Which of 11 crystals of space group P4/mmm that contain fluorine has a maximum zone-centre phonon frequency without LO shift of 399.2 cm⁻¹, within 20.0 cm⁻¹? The maximum zone-centre phonon frequency without LO shift is calculated for one candidate at a time, with SevenNet-l3i5 in SevenNet 0.13.0. Earlier calculations give the bulk modulus of each candidate. The table lists these values.

```
candidate	bulk modulus (GPa)
Sr2AsF	41
NaNb4O5F	148
LiNb4O5F	159
Al2GaF9	120
RbNb4O5F	141
TaTeF2	87
RbKZn2F6	70
NaCuF2	63
CsPbIF2	25
Mg2SnPF3	64
YHF2	74
```

We choose candidates using a trend in earlier results for crystals of space group P4/mmm that contain fluorine. In these, the maximum zone-centre phonon frequency without LO shift is mostly higher when the bulk modulus is higher.

1. The first candidate is TaTeF2. Its maximum zone-centre phonon frequency without LO shift comes out at 475.7 cm⁻¹.
2. Too high. A crystal with a lower bulk modulus is next. YHF2 has 74 GPa and gives 1589.1 cm⁻¹.
3. Against the rule of thumb, YHF2 gives a value further from the target. The bulk modulus does not tell the whole story. We continue. Since the value is too high, we move to a lower bulk modulus. The candidate is CsPbIF2 (25 GPa), which gives 102.2 cm⁻¹.
4. Joining the last two results by a straight line points to a bulk modulus near 35 GPa. Sr2AsF is nearest among those left, with 41 GPa, and gives 211.9 cm⁻¹.
5. By a linear estimate, the target needs a bulk modulus of about 68 GPa. Among the remaining crystals, RbKZn2F6 is closest at 70 GPa. Its result is 407.1 cm⁻¹.

The value fits the target within the tolerance. The search ends after five runs.